Here is how I searched 8 films with (11-20) faces for an electron affinity of 4.432 eV, to within 0.030 eV. Each candidate was calculated separately with r2SCAN in GPAW. Before these calculations I had relaxed the crystal structures with PBEsol. Earlier calculations give the band gap for each candidate, as follows:

| candidate | crystal structure | film | band gap (eV) |
|---|---|---|---|
| Si2Ge5C(11-20) | P3m1 | 3.8 Å | 0.74 |
| SiGeSn2(11-20) | R3m | 4.3 Å, H-capped | 2.02 |
| Cd2AsCl(11-20) | R3m | 4.4 Å | 2.21 |
| Ga2AsP(11-20) | R3m | 7.8 Å | 1.38 |
| Al3GaO6(11-20) | R-3 | 9.7 Å | 3.82 |
| GaAs(11-20) | wurtzite | 8.0 Å | 1.71 |
| AlGaInP3(11-20) | P3m1 | 5.9 Å | 0.80 |
| Al2GaSb3(11-20) | – | 9 Å, Sb at the surface | 0.90 |

The choice was guided by earlier results on films with (11-20) faces: those with a larger band gap mostly have a smaller electron affinity.

The first crystal I calculated was Ga2AsP(11-20), which gave 4.048 eV.

That was too low. I tried Si2Ge5C(11-20) next, with a band gap of 0.74 eV, which is smaller, and found 4.418 eV.

So this one fits, and I did not need to look further.